The task is to find, among 12 films with (0001) faces, one with a surface energy of 0.4 J/m² within 0.1 J/m². The surface energy is calculated with PBEsol in VASP, candidate by candidate.

Known mean nearest-neighbour distance of the candidates, from earlier calculations:

| candidate | crystal structure | film | mean nearest-neighbour distance (Å) |
|---|---|---|---|
| SiO2(0001) | P3_121 | 5.5 Å | 1.578 |
| Fe3Mo(0001) | P6_3/mmc | 4.0 Å | 2.357 |
| Na3P(0001) | P6_3/mmc | 13.2 Å | 2.877 |
| TiNiO3(0001) | R-3 | 18.1 Å | 1.890 |
| Lu2O3(0001) | P-3m1 | 17.2 Å | 2.219 |
| Mo2As2O(0001) | R-3m | 6.3 Å | 2.093 |
| GaInO3(0001) | R-3 | 18.8 Å | 1.988 |
| AlInTe3(0001) | R-3 | 6.5 Å | 2.759 |
| Al2O3(0001) | R-3c | 17.4 Å | 1.828 |
| VGaSb(0001) | P3_112 | 11.6 Å | 2.662 |
| In3Ni2(0001) | P-3m1 | 15.8 Å | 2.622 |
| Cd(0001) | hcp | 7.9 Å | 3.012 |

Among films with (0001) faces, a larger mean nearest-neighbour distance has mostly gone with a lower surface energy in earlier results, and the choice follows this.

Starting with In3Ni2(0001), we obtain a surface energy of 1.2 J/m². Above target. The next candidate, Na3P(0001), has a larger mean nearest-neighbour distance of 2.877 Å and gives 0.4 J/m². This crystal is therefore the one looked for. Search complete after two runs.